# Which share of Sb replaced by Si gives Al2SbAs (R3m) the wanted lattice parameter c

This exercise finds the share of Sb replaced by Si giving Al2SbAs (R3m) a lattice parameter c of 20.685 Å, within 0.005 Å. All runs are PBEsol calculations in VASP 6.6.1. Only the settings 0, 6.25, 12.5 and 25 % are available for runs.

At 6.25 %, the first calculation yields 20.596 Å.

The result falls short of the target. A second run at 25 % is needed to see the trend, and it yields 20.682 Å. With 20.682 Å at 25 %, the target of 20.685 Å is met after two runs.